Here we search among 9 crystals of space group P4/mmm that contain oxygen for a crystal with a bulk modulus of 128 GPa, give or take 2 GPa. Each candidate is calculated separately with SevenNet-0 in SevenNet. The table below lists the formation energy of all candidates, taken from calculations done earlier.

```
candidate  formation energy (eV/atom)
HfTa3O8                        −2.666
KYHf2O6                        −3.227
K2TaNbO6                       −2.586
KLaZr2O6                       −3.168
SrGe2PbO6                      −1.788
Zr2Hf2O                        −1.040
Ba2NbInO6                      −2.542
KNaTa2O6                       −2.688
Cs6IBrO2                       −1.299
```

To choose among the candidates, we rely on earlier results for crystals of space group P4/mmm that contain oxygen. In those, a higher formation energy has mostly been accompanied by a lower bulk modulus.

For KYHf2O6, the first candidate, the result is 170 GPa.

The result is too high. Following our rule, we turn to KNaTa2O6, which has a higher formation energy of −2.688 eV/atom, and obtain 189 GPa.

The result for KNaTa2O6 has moved away from the target, against our rule of thumb, which shows that the formation energy is not all that matters. We continue the search from here. Since the result is too high, the next candidate should have a higher formation energy. Ba2NbInO6, at −2.542 eV/atom, gives 128 GPa.

Since this result falls within the tolerance, we have found the crystal that matches 128 GPa, after three runs.